Finding the biaxial strain in the (010) plane that gives Bi3SbTe4Se2 (Pm) a chosen minimum direct gap

Our task is to find the biaxial strain in the (010) plane that brings the minimum direct gap of Bi3SbTe4Se2 (Pm) to 0.356 eV, within 0.009 eV. Each trial is a calculation with TM, run in VASP. A different method, HSE06+D3, was used to relax the structures first. The choice is restricted. Runs are possible at -1, 0, +1 and +2 %, and not at values in between.

We start at 0 %. The result is 0.294 eV. We are below the target so far. To learn which way to go, we calculate at −1 % as well, which gives 0.231 eV. Drawing a straight line through the last two results, we expect the target near +1.0 %. We run at +1 %, the closest setting available, and obtain 0.358 eV. This is within the tolerance of the target, so the search ends after three runs.